Reaching a set density in Ga2In3As5 (C2) by adjusting the biaxial strain in the (100) plane

This section searches for the biaxial strain in the (100) plane at which Ga2In3As5 (C2) has a density of 5.252 g/cm³, within 0.010 g/cm³. The runs use PET-OMat-S in UPET. At present, the runs are limited to -1.2, 0, +1.2 and +2.4 %.

At +1.2 %, the starting run gives 5.176 g/cm³. The value so far is too low. Since stretching a crystal usually lowers its density, the next run uses -1.2 %, which gives 5.315 g/cm³. The last two runs, joined by a straight line, point to about -0.1 %. The nearest setting available is 0 %, and it gives 5.246 g/cm³. That result is close enough to 5.252 g/cm³, and the search stops after three runs.